The aim is to find the biaxial strain in the (001) plane at which the volume per atom of ZnCd2SeS2 (I-4m2) reaches 23.77 Å³, within 0.01 Å³. Calculations with PBEsol in VASP 6.6.1 are used to answer this. At settings other than -1, -0.5, 0, +0.5 and +1 %, no runs could be done.

Starting at 0 % gives a value of 23.85 Å³.

Up to this point the value was too high. It is known that stretching a crystal usually gives it more volume, so the search moved to −1 % and obtained 23.69 Å³.

A linear estimate from the last two runs puts the target at about −0.50 %, so the next run is at −0.5 %, the nearest setting available. It gives 23.77 Å³.

The result lies close enough to 23.77 Å³ to count as a match, and the search stopped here.